Screening crystals that contain cobalt for a chosen Debye temperature

Here the question was which of 12 crystals that contain cobalt reaches a Debye temperature of 329.4 K, to within 5.0 K. The candidates were done one after another with PET-OMat-S in UPET 0.3.1.

From earlier calculations, the volume per atom of each candidate is already known:

```
candidate,volume per atom (Å³)
Co5Ru3 (P-6m2),12.23
NbAlCoNi (P4mm),13.04
Zr4Co4Bi3Sb (P-43m),19.83
Li3CoF6 (R-3),10.25
CoNi2Si3Ge3 (I-4m2),14.23
MnCo2 (Fmmm),11.27
V2MnCoSb2 (R3m),16.49
Co6NiAg (P-6m2),11.73
Co5Pd3 (C2/m),12.74
Fe4CoPd5 (P4/mmm),13.69
Fe3Co2Pt (P4/mmm),12.32
Al4CoAs4Se (R3m),23.06
```

Earlier results for crystals that contain cobalt show that those with a larger volume per atom mostly have a lower Debye temperature. That gives a sensible way to choose which candidate to try.

The search begins with Fe4CoPd5. Its Debye temperature is 381.9 K. The result is above the target. I therefore moved to a crystal with a larger volume per atom, namely V2MnCoSb2 (16.49 Å³), which gives 365.2 K. The last two results, joined by a straight line, reach the target at a volume per atom near 22.49 Å³. Al4CoAs4Se is the nearest remaining candidate, at 23.06 Å³, and comes out at 328.6 K. This crystal is the answer, since its result is within the tolerance of the target.